Which of these 8 crystals that contain indium comes to a minimum direct gap of 0.37 eV within 0.08 eV? Candidates are taken one at a time, with TPSS calculations in VASP. Before these calculations, all structures were relaxed with r2SCAN.

Each candidate's mean atomic mass is already on hand and is given in the table below.

| candidate | structure | mean atomic mass (u) |
|---|---|---|
| ScIn5N6 | P3m1 | 59 |
| AlGa3InSbAs4 | Cm | 77 |
| AlGa2InSb4 | Pmm2 | 96 |
| LaMgInO4 | I4mm | 49 |
| ZnIn2Se4 | I-42m | 87 |
| LaYIn2O6 | P4/mmm | 55 |
| YSc2InN4 | Cmmm | 44 |
| InBO3 | R-3c | 35 |

Earlier results for crystals that contain indium show that those with a higher mean atomic mass mostly have a smaller minimum direct gap, which guides the choice here.

The calculation for InBO3, the first candidate, gives 3.47 eV.

Since that is too high, AlGa2InSb4 is run next for its higher mean atomic mass (96 u). It gives 0.27 eV.

Linear estimate from the last two results: a mean atomic mass of about 94 u. The closest remaining candidate is ZnIn2Se4, at 87 u, which gives 1.05 eV.

Left the search there after three runs. On present results and the search rule, the wanted mean atomic mass lies between 87 u and 96 u, but no candidate left untried comes within those bounds. The nearest miss was AlGa2InSb4 at 0.27 eV.